# Which of the crystals of space group P-6m2 has the target formation energy?

Among 10 crystals of space group P-6m2, we want one whose formation energy comes to -1.36 eV/atom, within 0.05 eV/atom. Calculations run one candidate at a time with PBEsol in Quantum ESPRESSO.

The table below lists the mean nearest-neighbour distance for each candidate, taken from earlier calculations.

```
candidate  mean nearest-neighbour distance (Å)
Ti4AlAsC2                                 2.27
In2NiSnO6                                 2.00
Zn2PCl                                    2.42
Ga2InCuO4                                 1.97
Zr2HfNbN4                                 2.23
CsLi2CuS2                                 2.84
CoCu3                                     2.48
Pb3Te2Se                                  3.15
TaCrN2                                    2.10
ZrTiGe2                                   2.75
```

To pick the next candidate, it helps that in earlier results for crystals of space group P-6m2, those with a larger mean nearest-neighbour distance mostly had a higher formation energy.

Our first calculation is for CoCu3 and gives 0.09 eV/atom. The result is too high, so the next mean nearest-neighbour distance should be smaller. Ga2InCuO4 has 1.97 Å. It gives -1.45 eV/atom. The linear estimate from the last two results is a mean nearest-neighbour distance of about 2.00 Å. We take In2NiSnO6, at 2.00 Å the nearest one left, and get -1.37 eV/atom. So this is the one, and no further candidates need checking.